This section searches 11 crystals of space group Cmmm for one with a Fermi velocity of 4.22 ×10⁵ m/s within 0.40 ×10⁵ m/s. Each candidate's Fermi velocity is calculated in turn with LDA, using GPAW 26.7.0. The crystal structures were relaxed beforehand with r2SCAN, a different method from the one used for the values here.

The table below lists the known mean atomic mass of each candidate.

| candidate | mean atomic mass (u) |
|---|---|
| CuIr | 127.9 |
| Ba3Co | 117.7 |
| Ba3Cu | 118.9 |
| ZnAu3 | 164.1 |
| AgAu3 | 174.7 |
| TaNb | 136.9 |
| NbMo | 94.4 |
| TiSi | 38.0 |
| VW3 | 150.6 |
| CuAu3 | 163.6 |
| NbW | 138.4 |

Earlier results for crystals of space group Cmmm show that those with a higher mean atomic mass mostly have a higher Fermi velocity, and this guides the choice of candidates. NbMo is taken first, and its Fermi velocity is 7.49 ×10⁵ m/s. The result lies above the target. The next choice, TiSi, has a lower mean atomic mass of 38.0 u and gives 4.38 ×10⁵ m/s. With this the search is complete after two runs: this is the crystal required.